This search went through 17 point defects in crystals that contain vanadium to find one with a substitution energy of 0.527 eV, within 0.080 eV, with the substitution energy obtained for each candidate in turn from SevenNet-l3i5 calculations in SevenNet 0.13.0. For each candidate, the change in volume per atom was available from previous calculations. These values are listed here.

| candidate | crystal structure | defect | change in volume (%) |
|---|---|---|---|
| ZrV2 | cubic Laves | Ta-doped, cell of 24 atoms | -1.088 |
| VIr3 | Cu3Au type | Pt-doped, cell of 32 atoms | 0.163 |
| LuVS4 | I4_1/amd | Ti-doped, cell of 36 atoms | 0.836 |
| VRh | P4/mmm | W-doped, cell of 32 atoms | 0.563 |
| VAl3 | I4/mmm | Ge-doped, cell of 36 atoms | 0.034 |
| V2AlC | P6_3/mmc | Pb-doped, cell of 32 atoms | 2.216 |
| VFeB2 | Amm2 | Cu-doped, cell of 28 atoms | 0.849 |
| VAl2Fe4W | P4/mmm | Zn-doped, cell of 32 atoms | 0.818 |
| V3Al3N8 | R3 | Ga-doped, cell of 28 atoms | 0.837 |
| V | bcc | Ta-doped, cell of 32 atoms | 1.028 |
| V3Al | Pm-3n | Cd-doped, cell of 32 atoms | 1.369 |
| V2H | C2/m | Cr-doped, cell of 36 atoms | -0.709 |
| VMoB4 | Pmmm | Nb-doped, cell of 24 atoms | 2.421 |
| MgVAs2 | P6_3/mmc | Ag-doped, cell of 32 atoms | 0.851 |
| TiVSi4 | P2_1/m | Cr-doped, cell of 24 atoms | -0.670 |
| TaVC2 | R-3m | Mo-doped, cell of 28 atoms | -0.203 |
| VSi3C4 | P3m1 | B-doped, cell of 32 atoms | 1.317 |

Earlier results for point defects in crystals that contain vanadium showed that those with a larger change in volume per atom mostly had a higher substitution energy, and this guided the choice of candidates. The search began with Cu-doped VFeB2. Its substitution energy was calculated as 1.433 eV. Because the last result was too high, Mo-doped TaVC2, with a smaller change in volume per atom of -0.203 %, was calculated next and gave 1.354 eV. The result was above the target, and we moved to a smaller change in volume per atom with Ta-doped ZrV2 (-1.088 %), which gave -0.494 eV. From the last two results, a linear estimate pointed to a change in volume per atom of about -0.599 %. Among the remaining candidates, Cr-doped TiVSi4 was closest, with -0.670 %, and its result was 0.536 eV. With this result close enough to 0.527 eV, the search among the crystals was complete.